We search 9 crystals of space group Pnma that contain germanium for a band gap of 0.962 eV, within 0.040 eV. Each candidate is calculated in turn with PBEsol in GPAW 26.7.0.

The table below gives the mean nearest-neighbour distance of every candidate. These values come from earlier calculations.

\begin{tabular}{lr}
\hline
candidate & mean nearest-neighbour distance (Å) \\
\hline
Mg2Ge & 2.7097 \\
K3LiGe4 & 2.8918 \\
IrGe & 2.4811 \\
Pt2Ge3 & 2.4958 \\
Sr2Ge & 3.1799 \\
Cs3LiGe4 & 2.9941 \\
Pt2Ge & 2.4566 \\
Ca2Ge & 3.0127 \\
Rb3LiGe4 & 2.9482 \\
\hline
\end{tabular}

Earlier results for crystals of space group Pnma that contain germanium show that those with a larger mean nearest-neighbour distance mostly have a larger band gap. This guides the choice of candidate. The first candidate is Pt2Ge. Its band gap comes out at 0.000 eV. Too low. The next candidate should have a larger mean nearest-neighbour distance. Rb3LiGe4, at 2.9482 Å, gives 0.980 eV. This is the crystal that was sought.